The aim is to find the biaxial strain in the (001) plane at which the density of TiNbO4 (Cmmm) comes to 5.027 g/cm³, within 0.009 g/cm³, using PBEsol calculations in the unnamed code. The accessible settings are limited to 0, +1, +2 and +3 %, and no intermediate values can be run.

The first run, at 0 %, gives 5.148 g/cm³. So far the result is too high, and stretching a crystal usually lowers its density. This points to +2 % as the next setting, which yields 5.030 g/cm³. The search is complete, since this value is within the tolerance.